**Finding the share of Pd replaced by Pt that gives Cs2Pd3Se4 (Fmmm) a target density**

Using r2SCAN as run in VASP, calculations are performed for Cs2Pd3Se4 (Fmmm) at several values of the share of Pd replaced by Pt until its density lies within 0.080 g/cm³ of 5.661 g/cm³. It should be kept in mind that the runs are restricted to the settings 0, 33.3, 66.7 and 100 %.

The initial run is made at 66.7 % and gives 6.659 g/cm³. This is too high, and a single run does not show which way the setting should move, so a second run is made at 100 %. It gives 7.186 g/cm³. By a linear estimate from the two most recent runs, the target lies at about 4 %. The calculation at the nearest available setting, 0 %, gives 5.611 g/cm³. The value now agrees with the target of 5.661 g/cm³ within the tolerance, and the search is complete after three runs.

The runs discussed so far are summarised in the table below, which keeps the order in which they were performed.

```
share replaced (%)  density (g/cm³)
66.7                          6.659
100                           7.186
0                             5.611
```